Which of 9 crystals that contain antimony reaches a volume per atom of 26.3 Å³, within 0.4 Å³? We answer this with PBE in the unnamed code, calculating one candidate at a time. The mean atomic mass is available in advance for every candidate and appears in the table below.

```
candidate         mean atomic mass (u)
Sc2B2Sb (P6/mmm)                 46.66
SbSe2 (P6mm)                     93.23
Be2Sb (I4/mmm)                   46.59
Zr2SbH (P-6m2)                   76.30
Ge2Sb2Se (Amm2)                  93.55
GaSb3 (P4/mmm)                  108.75
SbP (P4/mmm)                     76.37
SbC (rock salt)                  66.89
Re2Sb3 (P-3m1)                  147.54
```

The search draws on a trend from earlier results: crystals that contain antimony with a higher mean atomic mass mostly have a larger volume per atom.

For Be2Sb, the first candidate, the calculation yields 16.4 Å³. That is too low, so the next candidate has a higher mean atomic mass: SbSe2, at 93.23 u. It gives 26.1 Å³. With this result inside the tolerance, the search is complete.